### Sn3N4 (P31c): strain along [1-100] under uniaxial stress needed for a chosen band gap

For Sn3N4 (P31c), the strain along [1-100] under uniaxial stress is varied until the band gap is 0.57 eV within 0.01 eV. Each run is an r2SCAN calculation in the unnamed code. The crystal structures had been relaxed with PBEsol before these calculations. Possible settings: -2.4, -1.2, 0, +1.2 and +2.4 % only.

Run one is at 0 % and gives 0.70 eV.
The result lies above the target, so a second run at +1.2 % is needed to find the direction. It gives 0.64 eV.
A linear estimate from the last two runs points to about +2.6 %. The closest available setting, +2.4 %, gives 0.58 eV.
The search ends with this run, as the result lies within the tolerance.